Objective: identify which of 11 crystals that contain nickel has a formation energy of −0.485 eV/atom, within 0.030 eV/atom. The formation energy is calculated with PET-OMat-S in UPET 0.3.1, one candidate at a time. For each candidate, mean nearest-neighbour distance is already available from earlier calculations:

<table>
<tr><th>candidate</th><th>structure</th><th>mean nearest-neighbour distance (Å)</th></tr>
<tr><td>CoNiSi4</td><td>C2/m</td><td>2.3147</td></tr>
<tr><td>Co2NiSi6</td><td>I4/mmm</td><td>2.3127</td></tr>
<tr><td>LaCoNiGe2</td><td>I-4m2</td><td>2.5536</td></tr>
<tr><td>Ni3RuSi2</td><td>P-3m1</td><td>2.3683</td></tr>
<tr><td>InNi3Au3Sn</td><td>Pmm2</td><td>2.5621</td></tr>
<tr><td>Al6Co3Ni2Ag</td><td>P-3m1</td><td>2.4731</td></tr>
<tr><td>NiPt7Si8</td><td>Pm</td><td>2.4018</td></tr>
<tr><td>MnNi2Si</td><td>P4_2/mmc</td><td>2.4221</td></tr>
<tr><td>NiSnSb2</td><td>R3m</td><td>2.5775</td></tr>
<tr><td>Ni3Ag3Sn2</td><td>R3m</td><td>2.6521</td></tr>
<tr><td>CoNi4Cu5</td><td>P-6m2</td><td>2.4962</td></tr>
</table>

Within crystals that contain nickel, earlier results link a larger mean nearest-neighbour distance to a higher formation energy in most cases. The selection relies on this.

The first candidate is NiSnSb2, with a formation energy of 0.089 eV/atom. The result is above the target, so the next candidate has a smaller mean nearest-neighbour distance: Ni3RuSi2, at 2.3683 Å. It gives −0.469 eV/atom. This is the crystal sought, and the search ends.